In this protocol the density of states near the Fermi level of 8 crystals of space group Fmm2 is calculated one crystal after the other with PBEsol in SIESTA until one of them reaches 0.43 states/eV per atom within 0.01 states/eV per atom. As a preliminary step, the crystal structures had been relaxed with r2SCAN, and these structures were then used unchanged. The table below gives the known mean atomic mass of all candidates.

| candidate | mean atomic mass (u) |
|---|---|
| HfTa3Si2 | 130 |
| ZrTa3Si2 | 115 |
| Ta3NbSi2 | 115 |
| Zr3MoSi2 | 71 |
| TiTa3Si2 | 108 |
| V3MoSi2 | 51 |
| TaW3Mo | 166 |
| Ta3MoSi2 | 116 |

Among crystals of space group Fmm2, a higher mean atomic mass has in earlier results mostly gone together with a lower density of states near the Fermi level. The search uses this to decide which candidate to try.

We begin with Zr3MoSi2, and the calculation gives 0.65 states/eV per atom.

To bring the value down toward the target, a crystal with a higher mean atomic mass is chosen next: TiTa3Si2, at 108 u, which gives 0.61 states/eV per atom.

Since the result lies above the target, we turn to a crystal with a higher mean atomic mass, namely HfTa3Si2 at 130 u. It gives 0.57 states/eV per atom.

Because the last result is too high, we move to TaW3Mo, whose mean atomic mass of 166 u is higher. The calculation yields 0.43 states/eV per atom.

The crystal therefore matches the target within the tolerance and is the one the search was looking for.